It is to be determined which of 13 crystals that contain chlorine reaches a formation energy of -0.84 eV/atom, with a tolerance of 0.04 eV/atom. The calculations are run one candidate at a time in VASP 6.6.1, with rSCAN.

From earlier calculations, the following values of mean nearest-neighbour distance are available for the candidates:

```
candidate           mean nearest-neighbour distance (Å)
NaTlCl3 (Fm-3m)                                    2.89
CsTlCl3 (Fm-3m)                                    2.91
Cs2SnCl6 (Fm-3m)                                   2.72
LiTlCl3 (Fm-3m)                                    2.89
CsPbBrCl2 (P4/mmm)                                 3.09
KClO3 (P2_1/m)                                     1.74
NaClO3 (P2_1/m)                                    1.67
Ba2PCl (R-3m)                                      3.23
Ba2NCl (R-3m)                                      2.92
Ba2SbCl (R-3m)                                     3.42
Ba2AsCl (R-3m)                                     3.28
Cs2SnBr3Cl3 (Fmm2)                                 2.80
Ba2NaClO6 (Fm-3m)                                  1.99
```

Among crystals that contain chlorine, a larger mean nearest-neighbour distance has mostly been found together with a lower formation energy in earlier results. The choice of the next candidate was guided by this.

NaClO3 is calculated first, and its formation energy comes out as -0.76 eV/atom. The result is above the target. KClO3, whose mean nearest-neighbour distance is larger (1.74 Å), is calculated next, and -0.83 eV/atom is obtained. This crystal is therefore the one that was sought, and the search ends after two runs.